### CrSe2 (CdI2 type): matching a target volume per atom by varying the biaxial strain in the (0001) plane

We searched for the biaxial strain in the (0001) plane that gave CrSe2 (CdI2 type) a volume per atom of 20.5 Å³, within 0.1 Å³. The calculations used rev-vdW-DF2 in VASP. Runs were possible only at -3, -1.5, 0, +1.5 and +3 %.

At 0 %, the first run gave 19.8 Å³. The current value was too low. The next step followed from the fact that stretching a crystal usually gives it more volume. We chose +1.5 %. It gave 20.1 Å³.

A straight line through the last two runs reached the target at about +3.5 %. The nearest available setting was +3 %. It gave 20.5 Å³. That fell within the tolerance. No further run was needed.